## Which value of the share of Bi replaced by As gives AlGaBiSb (R3m) the required lattice parameter c

Here is a search problem. For AlGaBiSb (R3m), at which share of Bi replaced by As does the lattice parameter c come to 7.6834 Å within 0.0200 Å? The runs use PET-MAD-S 1.6 in UPET. Keep in mind that results can be obtained for 0, 33.3, 66.7 and 100 % only, so those are the settings we can check.

Our first try is at 66.7 %, and it comes out at 7.3800 Å. Since the result is too low and one point says nothing about the trend, we also try 0 %. This gives 7.6756 Å. That is close enough to the target of 7.6834 Å, and we can stop.